To find the share of Nb replaced by Ta that gives NbP (I4_1md) a lattice parameter c of 11.2859 Å within 0.0010 Å, I ran PBEsol calculations in VASP 6.6.1. The available settings for runs are 0, 25, 50, 75 and 100 %, and no others.

Run one, at 75 %: 11.2911 Å. That is too high, and one run does not show which way to go, so the second run is at 100 %. It gives 11.2913 Å. Since that step went the wrong way, the next setting is 50 %, on the other side, giving 11.2859 Å. This meets the target of 11.2859 Å within the tolerance, and the search stops after three runs.